# Worked exercise: finding the biaxial strain in the plane normal to [001] that gives SiO2 (rutile) a chosen pressure

The task is to find the biaxial strain in the plane normal to [001] that brings the pressure of SiO2 (rutile) to -9.2 GPa, within 0.9 GPa. Each run is a calculation with PBE in the unnamed plane-wave code. The calculations are limited to the settings -2.45, +1.06, +1.25 and +4.78 %.

Start with a run at -2.45 %. This gives 8.9 GPa. The value so far is too high. We know that stretching a crystal lowers the pressure in it. This tells us which side to search. The next setting is +1.06 %, and it gives -3.0 GPa. The linear estimate is +2.89 %. Of the available settings, +1.25 % is nearest. It yields -3.5 GPa. From the last two points, a straight line predicts the target at roughly +3.42 %. We choose +4.78 %, which is closest. The result is -9.6 GPa. The tolerance is met. The search took four runs.